Problem: which of 12 crystals of space group P-3m1 has a refractive index of 1.7, within 0.1? The refractive index is calculated for one candidate at a time with PBE in VASP 6.6.1. Earlier calculations give the following values of minimum direct gap for the candidates.

\begin{tabular}{lr}
\hline
candidate & minimum direct gap (eV) \\
\hline
Rb2GeF6 & 5.8 \\
CaMg2N2 & 2.0 \\
Al2InN3 & 2.7 \\
Rb2ZrF6 & 6.9 \\
Sr2H3I & 2.7 \\
LaLu2YO6 & 3.2 \\
K3LiCr2O8 & 2.8 \\
NaAu3O2 & 1.5 \\
Rb2HfF6 & 7.1 \\
Li2ScAlO4 & 3.5 \\
CsInI2 & 2.6 \\
Cs3BrCl2 & 4.7 \\
\hline
\end{tabular}

Among crystals of space group P-3m1, earlier results show that the refractive index is mostly lower where the minimum direct gap is larger. This rule guides the search. Starting with Al2InN3, the calculation gives a refractive index of 2.6. Too high, then. Next is Rb2ZrF6, whose minimum direct gap of 6.9 eV is larger, and it yields 1.5. The last two results, joined by a straight line, point to a minimum direct gap of about 6.1 eV. Nearest among those left is Rb2GeF6 (5.8 eV), which yields 1.4. Against the rule of thumb, the result for Rb2GeF6 moved away from the target, so minimum direct gap is not all that counts. The search continues. To bring the value up, the next candidate has a smaller minimum direct gap: Cs3BrCl2 (4.7 eV). It returns 1.7. The search ends with Cs3BrCl2 at 1.7, after four runs.